A target mean nearest-neighbour distance of 2.5547 Å for WMoSe4 (P-6m2), within 0.0010 Å, is approached by varying the biaxial strain in the (0001) plane, with each run computed using GFN1-xTB in tblite. Calculations were restricted to -1, 0, +1 and +2 %.

At 0 %, a value of 2.5474 Å is obtained.

The value obtained so far was too low. Since stretching a crystal usually moves its atoms apart, the search was moved to +2 %, where 2.5631 Å was obtained.

A linear estimate from the last two runs places the target near +0.9 %, so the closest available setting, +1 %, is used next and yields 2.5549 Å.

With this value, the target of 2.5547 Å is reached within the tolerance after three runs, and the search was stopped.